Using SevenNet-0 in SevenNet, we search for the biaxial strain in the (001) plane at which the minimum optical phonon frequency of RbNaH2O2 (Pm) comes to 60 cm⁻¹, allowing a deviation of 1 cm⁻¹. Our calculations admit no settings other than 0, +1, +2 and +3 %.

We start the search at 0 %, which gives 71 cm⁻¹.
An extreme setting starts the search, and its result exceeds the target. This leaves candidates on one side only. Among them, +1 % comes next and gives 68 cm⁻¹.
A linear estimate from the last two runs places the target near +3.7 %. We run at +3 %, the closest available setting, and obtain 45 cm⁻¹.
From a linear estimate through the last two points, the target lies at about +1.7 %. At +2 %, the closest available setting, the calculation gives 60 cm⁻¹.
The value falls within the tolerance, which concludes the search.

All runs from the preceding discussion appear in the table below in the order of their execution.

```
strain (%)  min. optical phonon at Γ (cm⁻¹)
0                                        71
1                                        68
3                                        45
2                                        60
```